Searching among carbon-doped crystals that contain germanium for a wanted change in volume per atom

Which of 11 carbon-doped crystals that contain germanium has a change in volume per atom of -2.31 %, within 0.10 %? We calculate the change in volume per atom with SevenNet-l3i5 in SevenNet 0.13.0, one candidate at a time.

From earlier calculations, we already know the distance to the site's neighbours of each candidate. They are listed here.

| candidate | crystal structure | defect | mean distance to neighbours (Å) |
|---|---|---|---|
| Ge3N4 | I-43d | C-doped, cell of 28 atoms | 1.867 |
| Si2GeN4 | Imma | C-doped, cell of 28 atoms | 1.896 |
| Si3Ge3N8 | R3 | C-doped, cell of 28 atoms | 1.834 |
| Si4GeSnN8 | Pm | C-doped, cell of 28 atoms | 1.807 |
| Ge5SnN8 | R-3m | C-doped, cell of 28 atoms | 2.017 |
| SiGe3 | P3m1 | C-doped, cell of 32 atoms | 2.097 |
| HfGe5N8 | Pm | C-doped, cell of 28 atoms | 1.874 |
| Ge2SnN4 | Imma | C-doped, cell of 28 atoms | 2.048 |
| Si7Ge3 | Imm2 | C-doped, cell of 30 atoms | 1.986 |
| SiGe | Imm2 | C-doped, −1.2% biaxial strain in the (110) plane, cell of 32 atoms | 1.975 |
| ZnGeN2 | R3m | C-doped, −0.8% biaxial strain in the (0001) plane, cell of 28 atoms | 1.941 |

Earlier results tell us something helpful about carbon-doped crystals that contain germanium: those with a larger distance to the site's neighbours mostly have a smaller change in volume per atom. We let this guide the search.

We start with C-doped HfGe5N8. The calculation gives 1.13 %. We are above the target, so we go to C-doped Ge2SnN4, whose distance to the site's neighbours of 2.048 Å is larger. This gives 0.27 %. The result is above the target. Following the rule of thumb, we move to a larger distance to the site's neighbours and choose C-doped SiGe3 (2.097 Å), which gives -2.25 %. This crystal matches the target closely enough, and the search is complete.